# Finding the pressure that gives CuBiTe2 (R-3m) a chosen Fermi velocity

At which pressure does the Fermi velocity of CuBiTe2 (R-3m) reach 7.385 ×10⁵ m/s, within 0.040 ×10⁵ m/s? Calculations with PBEsol in VASP answer this. A run can be set up at 0, 1.5, 3 and 6 GPa, but not at any other setting.

The first run, at 0 GPa, gives 7.105 ×10⁵ m/s. The first run used a setting at one end of the range, and its result was too low. Only settings on one side of it remain. The next run uses 1.5 GPa and gives 7.380 ×10⁵ m/s. That lies within the tolerance around the target of 7.385 ×10⁵ m/s. The search stops here.